**Net spin moment per atom of AlCo (R-3m) as a function of thickness of a film with (10-10) faces**

The goal is the thickness of a film with (10-10) faces at which AlCo (R-3m) has a net spin moment per atom of 0.295 μB, to within 0.006 μB. Runs use PBEsol in VASP 6.6.1. Settings available for runs: 3.9, 4.6, 5.4 and 6.2 Å. Intermediate values are not covered.

A first run at 4.6 Å yields 0.393 μB. The value is too high. With a single point the direction is unclear, so we try 5.4 Å, which gives 0.381 μB. The direction was right, the step too short. At 6.2 Å, further on, the result is 0.297 μB. That is close enough to the target of 0.295 μB, and no further runs are needed.